Which of these 10 crystals of space group C222 that contain tellurium has a formation energy of -0.8261 eV/atom, within 0.0300 eV/atom? We'll check them one by one, using PBE in GPAW. What we know going in is the mean atomic mass of every candidate:

| candidate | mean atomic mass (u) |
|---|---|
| ScGe2Sb3Te4Se4 | 99 |
| Zn5Te2SeS2 | 73 |
| Zn3Te2Se | 88 |
| Ge2BiSb3Te8 | 124 |
| Sn2Te6C | 113 |
| Cd2HgTe3 | 135 |
| Hg3Te2Se | 156 |
| Sc3Ge2SbTe4Se4 | 88 |
| Mg3Te2Se | 68 |
| Cd3Te2Se | 112 |

We look at earlier results for crystals of space group C222 that contain tellurium. Those with a higher mean atomic mass mostly show a higher formation energy. So we choose with that in mind.

1. For Ge2BiSb3Te8, the formation energy is -0.0168 eV/atom. That's our starting point.
2. Too high. So next we want a lower mean atomic mass. That's Zn5Te2SeS2, at 73 u. It gives -0.6193 eV/atom.
3. That's above the target. We go for a lower mean atomic mass: Mg3Te2Se, with 68 u. Result: -0.8908 eV/atom.

Here is where the search stands after three runs. Going by the results and the rule that guided us, the crystal we want should have a mean atomic mass between 68 u and 73 u. No candidate left to try sits in that window. The closest result was for Mg3Te2Se, with -0.8908 eV/atom.